CoRuSi2 (P4/mmm): determination of the pressure required for a specified change in volume per atom

The task is to find the pressure at which the change in volume per atom of CoRuSi2 (P4/mmm) reaches -3.17 %, to within 0.20 %. Calculations with PBEsol in VASP are used to answer it. Only the settings 3, 6, 9 and 12 GPa are available for calculation.

The initial run was made at 12 GPa and gave -4.23 %. The first result, taken at the end of the range, falls short of the target. That leaves settings on one side only, and 6 GPa is tried next, giving -2.23 %. A straight line through the last two runs reaches the target at about 8.8 GPa. The nearest available setting is 9 GPa, which gives -3.26 %. This is within tolerance of the target, so the search ends after three runs.